**Which of the crystals of three elements has the band gap we need**

The question was which of 11 crystals of three elements has a band gap of 6.070 eV, to within 0.200 eV. I calculated the band gap for one candidate at a time with r2SCAN+D3(BJ) in GPAW 26.7.0. The crystal structures themselves come from an earlier relaxation with PBE.

The mean atomic mass of every candidate is already known and is listed below.

| candidate | structure | mean atomic mass (u) |
|---|---|---|
| MgAl2O4 | spinel | 20.32 |
| RbAuSe | Cmcm | 120.47 |
| GaInAs2 | P3m1 | 83.60 |
| BaSnO3 | cubic perovskite | 60.81 |
| CsPbF3 | Amm2 | 79.42 |
| NaBiF4 | R-3m | 51.33 |
| MgZnO2 | P4/mmm | 30.42 |
| In2CdO4 | spinel | 58.01 |
| Mg3CdSe4 | P-43m | 62.65 |
| Si2GeO6 | C2 | 24.98 |
| LaAgO2 | R-3m | 69.69 |

For crystals of three elements, previous results suggest that where the mean atomic mass is higher, the band gap is mostly smaller. I let that guide the search.

I started with Si2GeO6, which came out at 5.291 eV.

The value falls short, which calls for a lower mean atomic mass. MgAl2O4, with 20.32 u, gave 5.941 eV.

So this is the crystal in question, and the search ended after two runs.